## Finding the strain along [100] under uniaxial stress that gives ZrHfN2 (P4/mmm) the wanted density

Calculations with VASP at the PBEsol level are employed to determine the strain along [100] under uniaxial stress at which the density of ZrHfN2 (P4/mmm) equals 10.599 g/cm³ within 0.009 g/cm³. Only the settings -2, -1, 0, +1 and +2 % are accessible to the calculations, which restricts the comparison to these points.

The first run, at 0 %, gives 10.690 g/cm³.

The result so far was too high, and since stretching a crystal usually lowers its density, the next run used +2 %, which gave 10.600 g/cm³. As this result falls within the tolerance around the target of 10.599 g/cm³, the search stopped at this point.